I sought the biaxial strain in the (100) plane at which the volume per atom of Al3Ga3In2N8 (Pm) reaches 12.132 Å³ within 0.010 Å³, using PET-OMAD-S calculations in UPET. Calculations can be carried out only at the following settings: -1, -0.5, 0, +0.5 and +1 %.

The initial calculation at 0 % resulted in 12.000 Å³. It is known that stretching a crystal usually gives it more volume. As my value so far was too low, I moved to +1 %, where the calculation gave 12.134 Å³.

This lies within the tolerance around the target of 12.132 Å³, so I ended the search after two runs. From the runs performed, I estimate that exactly 12.132 Å³ corresponds to about +0.985 %.